**A wanted minimum direct gap for ZnCdSi2S6 (R3) by adjusting the shear strain between [11-20] and [1-100]**

Sought: the shear strain between [11-20] and [1-100] that brings the minimum direct gap of ZnCdSi2S6 (R3) to 2.45 eV, within 0.01 eV. Each run uses HSE06@PBE in GPAW. Before these calculations, all structures had been relaxed with PBEsol. Runs are restricted to 0, +1.12, +2.25 and +3.38 %, and the search is confined to these settings.

The search begins at 0 %, with a result of 2.47 eV. The first run used the setting at one end of the range, and its result was too high. Only settings on one side remain, so the next run used +2.25 %, which gave 2.41 eV.

Drawing a straight line through the last two results puts the target near +0.8 %. The run at +1.12 %, the nearest setting, gives 2.44 eV. That result is within the tolerance, and the search stops after three runs.